For Ce2SiSnO8 (I-4m2), we searched for the biaxial strain in the (110) plane at which the in-plane stress equals 1.5 GPa to within 0.3 GPa, using PBE as implemented in the unnamed plane-wave code. The setting can take only the values -2, -1, +1 and +2 %, and no other values were available for the calculations.

Starting at -1 %, we obtain -1.8 GPa.
Our value is too low. We know that more stretching needs more tensile stress, so the next setting to try is +1 %, and it yields 1.7 GPa.
This is within the tolerance, so the search is complete.